At which biaxial strain in the (001) plane does the in-plane stress of Na3Ag3I2O2 (P-4m2) reach -0.6 GPa, within 0.1 GPa? Calculations with MACE-MPA-0 in MACE 0.3.16 are used to answer this question. Calculations are available only at the following settings: -2, -1, +1 and +2 %.

The search begins at -2 %, where the result is -1.2 GPa. It is well established that more stretching needs more tensile stress. As the current result was too low, the setting +1 % was the sensible next choice, and it returned 0.6 GPa.

Drawing a straight line through the last two points places the target near -1.0 %. The run is made at -1 %, the nearest possible setting, and returns -0.6 GPa. The result falls within the tolerance, which concludes the search.